Among 17 films with (010) faces, a crystal with a net spin moment per atom of 1.197 μB, within 0.090 μB, is sought. Each candidate is calculated in turn with r2SCAN using VASP. All structures were relaxed with PBEsol before these calculations.

The density of states near the Fermi level of each candidate is known from earlier calculations and is listed below.

| candidate | crystal structure | film | DOS within 0.2 eV of the Fermi level (states/eV per atom) |
|---|---|---|---|
| VMo2Si5Ge(010) | Cm | 6.8 Å | 0.5 |
| FeCo(010) | Cmme | 7.9 Å | 0.7 |
| CoNi2Pt2(010) | Imm2 | 3.6 Å | 1.0 |
| CoNiCu(010) | Imm2 | 8.8 Å | 0.8 |
| Fe2Co2NiPt(010) | Amm2 | 7.3 Å | 0.7 |
| Zr2VCN2(010) | Imm2 | 6.7 Å | 0.2 |
| Fe3Co2(010) | Fmmm | 3.9 Å | 0.7 |
| CoNiRu(010) | Pmm2 | 5.3 Å | 1.4 |
| NbVO4(010) | Pmma | 7.8 Å | 0.3 |
| TiNbO4(010) | Pnc2 | 7.0 Å | 0.2 |
| CoPt2Ir(010) | – | 8 Å, Co at the surface | 1.0 |
| NiPt2Ir(010) | – | 8 Å, Ni at the surface | 1.2 |
| V2CoSe4(010) | C2/m | 5.0 Å | 0.3 |
| FeB4(010) | Pnnm | 7.9 Å | 0.3 |
| Ir3Ru3Se2O10(010) | – | 10 Å, Se at the surface | 0.5 |
| NbMnP(010) | Pnma | 7.1 Å | 0.7 |
| Zr2Ti2CrN5(010) | Immm | 6.5 Å | 0.3 |

In earlier results for films with (010) faces, the net spin moment per atom is mostly larger when the density of states near the Fermi level is higher. This relation is used to select the next candidate.

The calculation for CoPt2Ir(010), chosen first, gives a net spin moment per atom of 0.667 μB.

Since the value falls short of the target, a crystal with a higher density of states near the Fermi level is chosen next. This is NiPt2Ir(010), at 1.2 states/eV per atom, which gives 0.260 μB.

Against the rule of thumb, NiPt2Ir(010) moved the result away from the target. The density of states near the Fermi level is therefore not the only factor, and the search goes on. With the result too low, the search turns to a higher density of states near the Fermi level. CoNiRu(010), with 1.4 states/eV per atom, gives 1.158 μB.

The result agrees with the target of 1.197 μB within the tolerance. The search ends with this crystal.